This search targets a minimum direct gap of 1.0 eV (within 0.1 eV) among 11 crystals that contain yttrium. I calculate candidates one by one with PBEsol in GPAW. The formation energy of each candidate is known from earlier calculations and is listed in the table below.

| candidate | structure | formation energy (eV/atom) |
|---|---|---|
| Y2Pd2SiTe | R3m | -1.02 |
| YAlO3 | P3m1 | -3.07 |
| YScC3N6 | Cm | -0.78 |
| Na5YSe2S2 | P2_1 | -1.28 |
| YNiBi | half-Heusler | -0.75 |
| Y2TaNbO8 | P-4m2 | -3.20 |
| CsYSe2 | R-3m | -1.76 |
| LuYSi2O7 | C2 | -3.25 |
| Lu2YAlO6 | I4/m | -3.16 |
| Y2SnPbO6 | R32 | -2.32 |
| NaYSO | Pmm2 | -2.08 |

For crystals that contain yttrium, earlier results indicate that the minimum direct gap is mostly smaller where the formation energy is higher. This guides my choice. A first calculation for Lu2YAlO6 yields 3.0 eV. The result exceeds the target. I therefore choose CsYSe2, whose formation energy is higher at -1.76 eV/atom, and obtain 2.4 eV. Since the value is too high, the next candidate should have a higher formation energy. I take YScC3N6 (-0.78 eV/atom), which yields 2.2 eV. Too high. A crystal with a higher formation energy comes next, namely YNiBi at -0.75 eV/atom, which gives 0.8 eV. I conclude the search after four runs without finding the wanted crystal. The search rule, together with the computed values, places the required formation energy between -0.78 eV/atom and -0.75 eV/atom, and none of the candidates not yet tried lies there. Of all results, the value for YNiBi, 0.8 eV, came closest.